# Search for a target band gap among crystals of space group I-4m2

We search 13 crystals of space group I-4m2 for a band gap of 2.63 eV, within 0.07 eV, calculating one candidate at a time with WC in GPAW. Earlier calculations give the volume per atom for every candidate, as shown in the following table.

```
candidate,volume per atom (Å³)
In3Sb2As,32.234
Ga2BAsP2,18.008
AlIn2Sb2P,29.341
Al2BAsP2,17.994
SrLiGaP2,19.502
ScTaO4,13.094
Al3P2N,16.493
Cd2HgTe2Se,32.112
Zn3SeS2,20.176
CeGa3Pt,18.572
AlB2AsP2,14.998
In2BAsP2,20.790
ZnCd2SeS2,23.743
```

The choice is guided by earlier results for crystals of space group I-4m2, in which a larger volume per atom mostly coincides with a smaller band gap.

A first calculation for In3Sb2As gives 0.00 eV. Below the target, the search moves to a smaller volume per atom and takes ScTaO4 (13.094 Å³). This gives 2.67 eV. The target of 2.63 eV is met by ScTaO4, with 2.67 eV. The search took two runs.